We look for the biaxial strain in the (100) plane at which PtRhMo2 (Pmm2) has a density of 13.689 g/cm³, within 0.020 g/cm³, and run PBEsol calculations in GPAW to find it. Runs exist only at the following settings: -1.6, -0.8, 0, +0.8 and +1.6 %.

At -1.6 %, the first calculation yields 14.033 g/cm³.
Because the value is too high and stretching a crystal usually lowers its density, the search chooses 0 % next. That run returns 13.881 g/cm³.
Drawing a straight line through the last two results, we expect the target at about +2.02 %. The run at +1.6 %, the nearest option, yields 13.685 g/cm³.
That matches the target of 13.689 g/cm³ within the tolerance, and the search ends after three runs.